**Finding a crystal with the wanted refractive index among crystals of space group P3m1**

Which of 12 crystals of space group P3m1 has a refractive index of 2.051, within 0.050? We calculate the refractive index one candidate at a time with PBE+D3(BJ) in VASP 6.6.1.

For each candidate, we already know the band gap from previous calculations. The table collects these values.

| candidate | band gap (eV) |
|---|---|
| ScGaS3 | 1.300 |
| Al4SeS3 | 1.294 |
| ScGaO3 | 1.731 |
| Pb2I3Br | 2.212 |
| ZrPCl | 1.742 |
| ScAlO3 | 3.575 |
| Sr2I3Br | 3.787 |
| Mg4I7Br | 3.487 |
| Hf3SeS5 | 0.442 |
| ZrHf3P4I4 | 1.452 |
| Be2PI | 1.534 |
| AlGaSeS | 1.237 |

The choice of candidates follows earlier results for crystals of space group P3m1, in which those with a larger band gap mostly show a lower refractive index. First comes ScGaO3, with a result of 2.116. This is too high, so we move to a crystal with a larger band gap: ZrPCl, with 1.742 eV. It gives 3.152. ZrPCl moves the result away from the target, which shows the limits of the band gap as a guide. We need a lower result, so we take Sr2I3Br, with a larger band gap of 3.787 eV. The calculation gives 1.860. From the last two points, a straight line gave about 3.485 eV for the band gap at the target. Mg4I7Br, with 3.487 eV, was nearest among those left and gave 2.058. This crystal meets the target of 2.051, so the search ends after four runs.